Search among crystals that contain hafnium for a prescribed elastic constant C33

Target: an elastic constant C33 of 226 GPa within 20 GPa, among 16 crystals that contain hafnium. Each candidate was calculated individually with PET-OMat-S using UPET. The table below lists the volume per atom of each candidate as known from earlier calculations.

```
candidate   structure  volume per atom (Å³)
Hf3RuN4          R-3m                11.102
Zr2HfNbO8       I-42m                11.324
HfMo2Si2       I4/mmm                16.365
CaHfAg2Sn4     P4/mmm                23.197
HfNbGe2          R-3m                19.135
HfZnCu2S4         I-4                20.115
Hf2TiCN2         P3m1                11.306
HfFe2MoSb2        R3m                17.811
HfIrSi          P-62m                15.840
HfVN2             P-6                10.998
Hf5CN4           R-3m                11.845
HfPdO3            R-3                12.825
HfMoN2            P-6                11.627
HfTaNb2N4       P-6m2                11.044
Hf2CrN3        I4/mmm                10.956
Hf5VC4          P-3m1                14.542
```

Among crystals that contain hafnium, a larger volume per atom has mostly gone with a lower elastic constant C33 in earlier results, and the selection was made accordingly. The calculation for Hf2CrN3, taken first, yields 410 GPa. The result is too high. The next candidate, HfIrSi, has a larger volume per atom (15.840 Å³) and gives 288 GPa. A straight line through the last two points reaches the target at a volume per atom of about 18.322 Å³. Among the candidates not yet calculated, HfFe2MoSb2 (17.811 Å³) is closest and yields 223 GPa. The result matches the target of 226 GPa within the tolerance, so this is the crystal sought.